Which of 11 crystals that contain sulfur reaches a density of 5.451 g/cm³ within 0.300 g/cm³? We answer this by calculating each candidate in turn with PBE in the unnamed code. The table lists the mean atomic mass of each candidate, which is already known.

```
candidate	structure	mean atomic mass (u)
SiGeS3	Amm2	39.38
WS	NiAs type	107.95
Mg2ZnS3	P4/mmm	35.03
ZrS4	Pm-3m	43.89
BaAuS	Cmcm	122.12
Cd3SnS4	I4/mmm	73.02
HgS3	Fm-3m	74.19
Li3S2	P6/mmm	16.99
MgCd2S3	P-3m1	57.55
GaSi3S2	Cmmm	36.35
BiS	P4mm	120.52
```

The search draws on earlier results for crystals that contain sulfur, in which the density is mostly higher where the mean atomic mass is higher.

1. Our first calculation, on ZrS4, returns 2.986 g/cm³.
2. The value falls short, so we move to HgS3, with a higher mean atomic mass of 74.19 u. It returns 6.699 g/cm³.
3. A linear estimate from the last two results suggests a mean atomic mass of about 64.01 u. Among those left, MgCd2S3 is closest with 57.55 u. Its result is 4.822 g/cm³.
4. From a linear estimate, the target lies at a mean atomic mass of about 63.13 u. Among the candidates left, Cd3SnS4 is closest with 73.02 u, giving 5.579 g/cm³.

This crystal is the one the search looks for, so it ends here.